A search of crystals that contain cobalt by density

Which of 14 crystals that contain cobalt has a density of 9.662 g/cm³, within 0.200 g/cm³? To find out, I calculated the density for one candidate at a time. I used PET-OMat-S in UPET 0.3.1. The table below shows the known mean atomic mass of each candidate.

| candidate | structure | mean atomic mass (u) |
|---|---|---|
| Fe4CoNi3 | I4/mmm | 57.30 |
| Co3PdSi8 | Pmmm | 42.32 |
| Co2Sn3Pb | Fmm2 | 113.53 |
| Fe4Co3Pd | Im-3m | 63.32 |
| ScMnCo | Imma | 52.94 |
| TiAl2Co | Heusler | 40.19 |
| CoNiRu | P2_1/m | 72.90 |
| Mn2GaCo | F-43m | 59.63 |
| Co4Pd | I4/mmm | 68.43 |
| Fe2Co3Ni3 | Fmmm | 58.07 |
| Co4Ni3W | P-4m2 | 74.46 |
| Al3Co2Ni2 | R-3m | 45.17 |
| Co6GeSnC2 | P4/mmm | 56.90 |
| Co3NiSi8 | Pm-3m | 38.35 |

We use a trend to guide the search. For crystals that contain cobalt, earlier results link a higher mean atomic mass to a higher density in most cases. I started with TiAl2Co. The calculation gives 4.795 g/cm³. This result is too low. So the next candidate should have a higher mean atomic mass. I chose CoNiRu, with a mean atomic mass of 72.90 u. It gives 10.217 g/cm³. I drew a straight line through the last two results. It meets the target at a mean atomic mass of roughly 69.55 u. Co4Pd is nearest to this, with 68.43 u, and gives 9.606 g/cm³. Co4Pd meets the target with 9.606 g/cm³. This took three runs.